### Effect of strain along [001] under uniaxial stress on the density of NiWO4 (P2/c)

Sought here is the strain along [001] under uniaxial stress at which NiWO4 (P2/c) attains a density of 8.095 g/cm³, within 0.004 g/cm³, as calculated with PBEsol in VASP 6.6.1. Runs are restricted to -1.5, -0.75, 0, +0.75 and +1.5 %, and no intermediate settings can be computed.

A first run at 0 % results in 8.137 g/cm³. It is known that stretching a crystal usually lowers its density. As the current value is too high, the next setting is +0.75 %, and it gives 8.115 g/cm³.

Drawing a straight line through the last two results puts the target near +1.43 %, so the next run is at +1.5 %. It gives 8.093 g/cm³. This lies within the tolerance, and the search ends here.